The task is to find the biaxial strain in the (100) plane at which the mean nearest-neighbour distance of TaWMoP3 (Cm) reaches 2.438 Å, within 0.003 Å, using PET-MAD-S 1.6 calculations in UPET. Only the settings -3, -2, -1 and 0 % were available for the runs.

Starting at -2 %, the calculation gives 2.432 Å. The value so far is too low. Since stretching a crystal usually moves its atoms apart, the next setting is 0 %, which gives 2.459 Å. The runs at -2 % and 0 % lie on either side of the target, so -1 % is chosen next. The result is 2.447 Å. Since the target of 2.438 Å falls between the results for -2 % and -1 %, and no setting lies between these two, no run can meet the tolerance. Setting -2 % gives the closest value, 2.432 Å. Interpolating linearly, the target would be reached at about -1.6 %.